We look among 8 crystals of space group Pmn2_1 for one with a minimum direct gap of 3.0 eV, within 0.1 eV. The minimum direct gap is calculated with G0W0@PBE in VASP, one candidate after another. The geometries entering these calculations come from an earlier relaxation with PBE.

For every candidate we already know the mean atomic mass, as given in the following table.

```
candidate	mean atomic mass (u)
InHO2	36.96
AuHO2	57.49
Al2SeS	41.25
ZrGeO4	37.98
GaAlN2	31.18
RuAsP	68.99
GaInP2	61.62
AlHO2	15.00
```

We know from earlier results that, within crystals of space group Pmn2_1, a higher mean atomic mass usually comes with a smaller minimum direct gap, and we let this guide the choice.

1. We begin with GaInP2, whose minimum direct gap comes out at 1.4 eV.
2. The result lies below the target, and we therefore turn to a crystal with a lower mean atomic mass: Al2SeS, whose mean atomic mass is 41.25 u. It gives 2.7 eV.
3. The linear estimate from the last two results is a mean atomic mass of about 36.55 u. Among the remaining crystals, InHO2, with 36.96 u, is nearest, and its value is 3.0 eV.

The result agrees with the target within the tolerance, so the search ends with this crystal.